At which strain along [11-20] under uniaxial stress does GaIn3TeSe3 (P3m1) reach a minimum direct gap of 1.538 eV, within 0.020 eV? We settle this with PBE0 calculations done in VASP. The crystal structures were relaxed beforehand with PBE+D3(BJ), a different method from the one used for these values. We can run the calculation at -1, 0, +1 and +2 %, but not at settings between these values.

The search begins at 0 %, with a result of 1.647 eV. That is too high, and one run does not tell us which way to go, so we made a second run at +1 %. It gives 1.572 eV. The change went the right way but fell short. Moving on to +2 % gives 1.494 eV. No available setting meets the tolerance. The neighbours +1 % and +2 % bracket the target of 1.538 eV, yet both miss it. Of the two, +1 % comes closest with 1.572 eV, and interpolating linearly between them puts the target near +1.4 %.

The following table gives every run from this report, listed in the order in which it was done.

| strain (%) | minimum direct gap (eV) |
|---|---|
| 0 | 1.647 |
| 1 | 1.572 |
| 2 | 1.494 |